Using PET-MAD-S 1.6 in UPET, we will search for the strain along [100] under uniaxial stress at which the uniaxial stress of BaSrTi2O6 (Cm) comes to -1.027 GPa, allowing a deviation of 0.200 GPa. In this tutorial, the only settings we can run are -1, -0.5, +0.5 and +1 %.

Our first try is at +0.5 %, and it gives 0.621 GPa. So far the value is too high. Since more stretching needs more tensile stress, the next setting should lie on the side this points to, so we try -1 %. It gives -1.837 GPa.

A straight line through the last two runs reaches the target at about -0.51 %. The nearest available setting is -0.5 %, which gives -0.962 GPa. Since this lies within the tolerance, no further runs are needed.